# Search over strain along [001] under uniaxial stress for the target minimum direct gap of SiGe3Sn2N8 (Cm)

At which strain along [001] under uniaxial stress does the minimum direct gap of SiGe3Sn2N8 (Cm) reach 1.18 eV, within 0.02 eV? We answer this with PW91 calculations in SIESTA. All calculations use structures relaxed beforehand with PBEsol. Only the settings -2.4, -1.2, 0, +1.2 and +2.4 % are available for runs.

Starting at +2.4 %, the calculation gives 0.90 eV. The opening run at the extreme setting falls short of the target. This leaves settings on one side only, and +1.2 % comes next, with a result of 1.02 eV. The last two runs, joined by a straight line, point to roughly −0.4 %. At 0 %, the nearest available setting, the result is 1.12 eV. From a linear estimate on the last two points, the target lies at about −0.7 %. The run at the nearest setting, −1.2 %, gives 1.19 eV. The run at −1.2 % gives 1.19 eV, which meets the target of 1.18 eV. The search takes four runs.